## The density of ZrCu (Cm) as a function of biaxial strain in the (100) plane

For ZrCu (Cm), we search for the biaxial strain in the (100) plane that gives a density of 7.682 g/cm³ within 0.008 g/cm³. The runs use PBEsol in VASP. Calculations are available only at -2.4, -1.2, 0, +1.2 and +2.4 %.

The search begins at 0 %, with a result of 7.606 g/cm³.

So far the value is too low. The next setting is -2.4 %, chosen because stretching a crystal usually lowers its density. It gives 7.686 g/cm³.

The result lies within the tolerance. The search ends after two runs.

Interpolated, the setting for exactly 7.682 g/cm³ is about -2.28 %.